**Tuning the work function of TaWS4 (single layer) through the biaxial strain in its plane**

This search looks for the biaxial strain in its plane at which the work function of TaWS4 (single layer) equals 5.77 eV, with a tolerance of 0.01 eV. The calculations are done with PBE in Quantum ESPRESSO. Runs can be performed at -3, -1.5, 0, +1.5 and +3 % and at no other settings.

Run one is made at +1.5 % and gives 5.88 eV.

Since the value is too high and one run cannot indicate the direction, 0 % is tried next and gives 5.83 eV.

The last two runs, joined by a straight line, meet the target near -1.8 %. Of the available settings, -1.5 % is closest. It gives 5.79 eV.

The value moved toward the target without reaching it, so the search continues to -3 %. There the result is 5.77 eV.

This is within the tolerance, and the search ends.